Tuning the volume per atom of Zr3HfN4 (C2/m) by strain along [100] under uniaxial stress

Looking for the strain along [100] under uniaxial stress that gives Zr3HfN4 (C2/m) a volume per atom of 11.92 Å³ (within 0.01 Å³). Using PBE in VASP 6.6.1. The available settings are -3, -2, -1 and 0 %. Nothing in between can be run.

At 0 % the value is 12.02 Å³.

So far the value is too high. We know that stretching a crystal usually gives it more volume. That points to −2 %, which gives 11.92 Å³. This is within the tolerance of the target. The search ends.